**Selecting from crystals that contain oxygen by density**

Sought is the one among 14 crystals that contain oxygen whose density equals 7.900 g/cm³ within 0.200 g/cm³. Each candidate is calculated in turn with CHGNet 0.3.0 using the chgnet package.

Known values of mean atomic mass for all candidates:

```
candidate,mean atomic mass (u)
TaAlO4 (P-42_1m),45.32
Sr2ZrNbO6 (I4/m),45.54
BaNaTiBiO6 (F-43m),51.32
NbInO4 (Cmmm),45.29
Cu2As2O7 (C2/m),35.36
HfVO4 (P4/mmm),48.90
LaLu2FeO6 (Amm2),64.07
MgTaO3 (cubic perovskite),50.65
CaSnB2O6 (R-3),27.64
InGaZnO4 (R3m),44.85
CaTiO3 (P4mm),27.19
Sr4MnCuO6 (C2/m),47.08
Sr2NiWO6 (I4/m),51.38
MgGaInO4 (R3m),38.98
```

For crystals that contain oxygen, earlier results point to a trend: a higher mean atomic mass mostly comes with a higher density. The choice of candidates follows it. First comes TaAlO4, whose density comes out as 6.861 g/cm³. With the value below the target, Sr2NiWO6 is tried next for its higher mean atomic mass of 51.38 u. The result is 6.665 g/cm³. Against the rule of thumb, Sr2NiWO6 moved the result away from the target. Clearly the mean atomic mass is not the only factor, and the search goes on. Since the result is too low, the next candidate has a higher mean atomic mass. LaLu2FeO6, with 64.07 u, gives 7.983 g/cm³. With this crystal found, the search is complete after three runs.